### Which of the crystals that contain lead has the wanted minimum direct gap

The task is to pick from 9 crystals that contain lead one whose minimum direct gap is 1.02 eV, to within 0.10 eV. I run LDA calculations in GPAW 26.7.0 for one candidate after another. I took the crystal structures from earlier relaxations with r2SCAN. Below is the mean atomic mass of every candidate, known before the search.

| candidate | mean atomic mass (u) |
|---|---|
| MgPb2TeO6 (Fm-3m) | 66 |
| Pb2SeS (P4/nmm) | 131 |
| SnPbO3 (cubic perovskite) | 75 |
| HfAl2PbO6 (P4/mmm) | 54 |
| Zn3PbTe2Se2 (Pm) | 102 |
| Hf2SnPb3O9 (Amm2) | 83 |
| BaHf2PbO6 (Amm2) | 80 |
| PbSe (rock salt) | 143 |
| Cd2Pb2TeSeS2 (Amm2) | 114 |

I choose using a trend from earlier results for crystals that contain lead: where the mean atomic mass is higher, the minimum direct gap is mostly smaller.

First I calculate MgPb2TeO6: 2.51 eV. The result is above the target. Next I try Zn3PbTe2Se2, whose mean atomic mass is higher (102 u), and obtain 0.96 eV. This is the crystal I was looking for, found after two runs.